This page tracks a search among 12 lead-doped crystals. The goal is a substitution energy of 3.41 eV, give or take 0.10 eV. Candidates are calculated one by one with PBEsol in the unnamed plane-wave code. The distance to the site's neighbours of every candidate is already known from earlier calculations. Here they are.

| candidate | crystal structure | defect | mean distance to neighbours (Å) |
|---|---|---|---|
| MnAl12 | Im-3 | Pb-doped, cell of 26 atoms | 2.9066 |
| Ag2SiTe3 | Cmc2_1 | Pb-doped, cell of 36 atoms | 3.1572 |
| Au6GeSn | Pmm2 | Pb-doped, cell of 32 atoms | 3.0211 |
| Ga2Ag2TeSe3 | Fmm2 | Pb-doped, cell of 32 atoms | 2.9541 |
| Cu3AsS4 | Pmn2_1 | Pb-doped, cell of 32 atoms | 2.7932 |
| Ti3AlC | Pm-3m | Pb-doped, cell of 40 atoms | 2.9907 |
| Ca4GeN4 | P2_1/c | Pb-doped, cell of 36 atoms | 2.1720 |
| SiO2 | P3_221 | Pb-doped, cell of 27 atoms | 2.0328 |
| AlIn3P4 | P-42m | Pb-doped, −2.4% biaxial strain in the (001) plane, cell of 32 atoms | 2.6740 |
| Li2NbBiO6 | R3 | Pb-doped, cell of 70 atoms | 2.2582 |
| GaInSe2 | – | Pb-doped, sheet, cell of 36 atoms | 2.7740 |
| InTe | rock salt | Pb-doped, cell of 32 atoms | 3.1446 |

The choice is guided by earlier results for lead-doped crystals. They show that a larger distance to the site's neighbours mostly comes with a lower substitution energy.

The search begins with Pb-doped Cu3AsS4, which gives 0.85 eV. The result is below the target. The next candidate should have a smaller distance to the site's neighbours. We take Pb-doped Li2NbBiO6, whose distance to the site's neighbours is 2.2582 Å, and get 1.16 eV. Too low. We move to a smaller distance to the site's neighbours and try Pb-doped SiO2 (2.0328 Å). The result is 7.50 eV. A straight line through the last two points hits the target near a distance to the site's neighbours of 2.1782 Å. The best remaining match is Pb-doped Ca4GeN4, at 2.1720 Å. Its result is 3.35 eV. The result is close enough to the target. So this crystal is the one we wanted.